Selection among crystals of space group Imm2 of a crystal with a prescribed maximum zone-centre phonon frequency without LO shift

A maximum zone-centre phonon frequency without LO shift of 425 cm⁻¹, within 20 cm⁻¹, is to be found among 14 crystals of space group Imm2. Calculations with MACE-MPA-0 in MACE 0.3.16 are carried out for one candidate at a time. Values of the mean nearest-neighbour distance are available from earlier calculations for all candidates and are summarised in the following table.

| candidate | mean nearest-neighbour distance (Å) |
|---|---|
| Na2La2Sb2O | 2.7057 |
| LuGaO3 | 2.0137 |
| Ge5Sn3C2 | 2.3200 |
| Mn2CdSe2S | 2.5105 |
| In3SbPN | 2.4547 |
| WMo3C4 | 2.1891 |
| YAl3InN5 | 2.1025 |
| TaNb3P4 | 2.5122 |
| SrHfAl2O6 | 1.9703 |
| Cd5TeSeS3 | 2.6293 |
| Al4GaP5 | 2.3786 |
| PdPtW | 2.7461 |
| VCrP2 | 2.3420 |
| SrZrAl2O6 | 1.9753 |

For crystals of space group Imm2, a larger mean nearest-neighbour distance has mostly been found to go with a lower maximum zone-centre phonon frequency without LO shift in earlier results, and the choice of the next candidate is guided accordingly. The first candidate is SrZrAl2O6, for which a maximum zone-centre phonon frequency without LO shift of 747 cm⁻¹ is obtained. Since the value exceeds the target, a candidate with a larger mean nearest-neighbour distance is chosen, namely Al4GaP5 (2.3786 Å). The calculation yields 441 cm⁻¹. The result lies within the tolerance of the target, so this is the crystal that was looked for, and the search is concluded after two runs.